## Which of the crystals of space group P-6m2 that contain germanium comes closest to the wanted Young's modulus

The goal is a crystal with a Young's modulus of 87 GPa, within 5 GPa, from among 10 crystals of space group P-6m2 that contain germanium. Each candidate is computed separately using PET-MAD-S 1.6 in UPET. For each candidate, the volume per atom is already available from previous calculations.

```
candidate,volume per atom (Å³)
NbRuGe,15.44
HfPt4Ge,16.28
Y2MgGeS6,23.51
Zr4CdGeC2,17.46
Ge2Pb,29.16
Li4InGe,17.04
SiGe,21.39
Sc2AgGeN4,12.91
MgZnGeSb2,26.46
RuMoGe,14.56
```

For crystals of space group P-6m2 that contain germanium, earlier results indicate that the Young's modulus is mostly lower where the volume per atom is larger. This serves as a guide. The search starts with Li4InGe, which gives 37 GPa. The result falls short of the target. The next candidate should have a smaller volume per atom, and RuMoGe, at 14.56 Å³, is chosen. It yields 216 GPa. The last two results, taken on a straight line, point to a volume per atom near 16.35 Å³. The next candidate is therefore HfPt4Ge, at 16.28 Å³, which gives 84 GPa. This crystal fulfils the condition. The search ends after three runs.